Here is how I looked for the pressure that brings the mean nearest-neighbour distance of LaAgSb2 (P4/nmm) to 2.963 Å, within 0.004 Å. All runs used LDA in GPAW. The setup allows runs at 0, 2, 4 and 8 GPa, but not at any other setting.

The run at 0 GPa came first, with 2.973 Å. With the current value too high, and given that pressure usually brings the atoms closer together, the sensible next step was 4 GPa. It produced 2.939 Å. A linear estimate from the last two runs gives about 1.2 GPa. Running at 2 GPa, the nearest setting available, gave 2.955 Å. Neither of the adjacent settings 0 GPa and 2 GPa gets within the tolerance, although 2.963 Å lies between what they give. The best of them is 2 GPa, with 2.955 Å. By linear interpolation the target would be reached at about 1.1 GPa, which is not one of the available settings.